We look for the share of Ca replaced by Zn that gives CaO (rock salt) a volume per atom of 10.76 Å³, to within 0.20 Å³. Each run is a PET-OMAD-S calculation in UPET. Only a limited set of settings is available. It consists of 0, 25, 50, 75 and 100 %.

First try: 0 %. This gives 13.54 Å³. The first run used the setting at one end of the range. Its result was too high. Only settings on one side remain, so 50 % comes next. It gives 11.68 Å³. Next comes a linear estimate. The last two runs point to about 75 %. At 75 %, the closest setting, the result is 10.69 Å³. The result matches 10.76 Å³ within the tolerance. We stop here.